Finding the biaxial strain in the (100) plane that gives InB2N3 (Cmc2_1) a chosen volume per atom

Here we look for the biaxial strain in the (100) plane at which the volume per atom of InB2N3 (Cmc2_1) equals 8.19 Å³, within 0.02 Å³, based on PBEsol calculations in Quantum ESPRESSO 7.5. Runs are available only at the following settings: -1.5, -0.75, 0, +0.75 and +1.5 %.

Starting at 0 %, the calculation gives 8.29 Å³. At this point the value is too high. We know that stretching a crystal usually gives it more volume. Following that, the next choice is −1.5 %, and the result is 8.10 Å³. A linear estimate based on the last two runs suggests −0.79 %. Since −0.75 % is the nearest setting available, that is where the next run goes. It gives 8.19 Å³. At −0.75 % the value is 8.19 Å³, which meets the target of 8.19 Å³. This took three runs in all.